## Search over biaxial strain in the (11-20) plane for a chosen Fermi velocity of NbVN2 (P-6m2)

PBEsol calculations in CP2K are used to find the biaxial strain in the (11-20) plane at which NbVN2 (P-6m2) has a Fermi velocity of 3.05 ×10⁵ m/s, to within 0.01 ×10⁵ m/s. All geometries come from a prior relaxation with PBE. Runs are limited to 0, +1, +2 and +3 %.

Starting at 0 %, the result is 3.24 ×10⁵ m/s. The first run used a setting at one end of the available range, and its value came out too high. Only settings on one side remain, so the next run uses +1 %. It gives 3.13 ×10⁵ m/s.

Drawing a straight line through the last two results gives about +1.7 %. +2 % is the nearest setting and yields 3.05 ×10⁵ m/s. That is near enough to 3.05 ×10⁵ m/s, so the search ends after three runs.